It is to be determined which of 10 crystals that contain tin reaches an effective electron mass of 0.8 mₑ, with a tolerance of 0.1 mₑ. The calculations are run one candidate at a time in GPAW, with GLLB-SC. All structures had been relaxed beforehand, with rev-vdW-DF2. Values of band gap, known for each candidate from previous calculations, are summarised in the following table.

```
candidate,structure,band gap (eV)
Ge3SnSe4,Pm,1.144
MgSnO2,Aem2,2.220
SrSnS3,R3m,0.772
ZrHfSn2Se4S4,P3m1,1.254
CdSnI4,C2/m,2.399
Sn2S3O12,R-3,4.396
SnSe,Pnma,1.131
SnPbCl4,C2/m,4.301
Sn2SeS3,P3m1,1.345
Sn2SeS,P2_1/m,1.072
```

Earlier results for crystals that contain tin show that those with a larger band gap mostly have a larger effective electron mass. This was used to guide the choice of candidates.

The first candidate is Ge3SnSe4, for which 0.2 mₑ is obtained. Too low a value is found, so the search moves to a larger band gap. For MgSnO2, with 2.220 eV, 0.4 mₑ is obtained. The linear estimate from the last two results is a band gap of about 4.372 eV. The remaining candidate nearest to that is Sn2S3O12, at 4.396 eV, and it gave 2.2 mₑ. Following a straight line through the last two results, a band gap of about 2.704 eV should fit. CdSnI4, with 2.399 eV, is the nearest remaining and gives 0.8 mₑ. Since the result lies within the tolerance of the target, the search among the crystals is ended here, after four runs.